Target: an ionisation energy of 7.5 eV, within 0.1 eV. Candidates: 8 films with (110) faces. Each is calculated in turn with HSE06 in Quantum ESPRESSO. Before these calculations, each structure was relaxed with r2SCAN.

Each candidate's band gap is already known from earlier calculations, as listed below.

<table>
<tr><th>candidate</th><th>crystal structure</th><th>film</th><th>band gap (eV)</th></tr>
<tr><td>Ba2S3(110)</td><td>I4_1md</td><td>6.2 Å</td><td>2.70</td></tr>
<tr><td>Si(110)</td><td>Ia-3</td><td>4.7 Å, H-capped</td><td>2.85</td></tr>
<tr><td>NaHS(110)</td><td>P2_1/m</td><td>8.7 Å</td><td>4.25</td></tr>
<tr><td>SrH2(110)</td><td>fluorite</td><td>8.3 Å</td><td>2.61</td></tr>
<tr><td>BP(110)</td><td>zinc blende</td><td>14.4 Å</td><td>1.18</td></tr>
<tr><td>NbN(110)</td><td>I4_1md</td><td>7.1 Å</td><td>0.52</td></tr>
<tr><td>LiCl(110)</td><td>rock salt</td><td>9.0 Å</td><td>6.15</td></tr>
<tr><td>LaVO4(110)</td><td>I4_1/amd</td><td>7.9 Å</td><td>4.37</td></tr>
</table>

Earlier results for films with (110) faces show that those with a larger band gap mostly have a higher ionisation energy. This guides the choice of candidate.

Starting with BP(110) gives 6.0 eV. That is too low, so the next candidate has a larger band gap: Ba2S3(110), at 2.70 eV. It gives 4.6 eV. The result for Ba2S3(110) moved away from the target, against the rule of thumb. So the band gap is not all that counts. The search continues. Since the value is too low, LiCl(110) is tried next for its larger band gap of 6.15 eV. It gives 7.5 eV. This is the crystal that was looked for, so the search ends.